To identify, among 10 films that contain zirconium, a crystal with a density of states near the Fermi level of 0.947 states/eV per atom to within 0.040 states/eV per atom, PBE calculations in VASP are carried out for one candidate after another.

From earlier work, the mean nearest-neighbour distance is available for each of the candidates, and is collected in the following table.

```
candidate        crystal structure                    film  mean nearest-neighbour distance (Å)
Zr2InNi2(100)               P4/mbm                   3.6 Å                               2.5640
ZrNbSi2(11-20)                R-3m                   7.4 Å                               2.5427
ZrWN2(11-20)                 P-6m2                   5.5 Å                               2.1243
ZrSiGe(010)                   Fdd2                  11.4 Å                               2.6390
ZrNi(001)                     Cmcm                   8.0 Å                               2.5764
Cs2ZrAsP(100)                 Immm                   5.2 Å                               2.8911
MgZr2TiBi2(100)               Immm                   6.3 Å                               2.9275
Zr9AlTl2(111)                    –  8 Å, Tl at the surface                               3.0087
ZrHf2CN2(10-10)              P-3m1                  11.3 Å                               2.1784
ZrHfN2(110)                 P4/mmm                   4.6 Å                               2.2170
```

Among films that contain zirconium, a larger mean nearest-neighbour distance has generally gone together with a higher density of states near the Fermi level in earlier results. The search makes use of this.

The first candidate is ZrHfN2(110), whose density of states near the Fermi level comes out at 0.509 states/eV per atom.

This is too low, so a crystal with a larger mean nearest-neighbour distance is taken next: ZrNbSi2(11-20), whose mean nearest-neighbour distance is 2.5427 Å. It gives 0.683 states/eV per atom.

The value lies below the target, and ZrNi(001), whose mean nearest-neighbour distance of 2.5764 Å is larger, is tried next. The result is 0.965 states/eV per atom.

This is the crystal that was sought, and the search ends after three runs.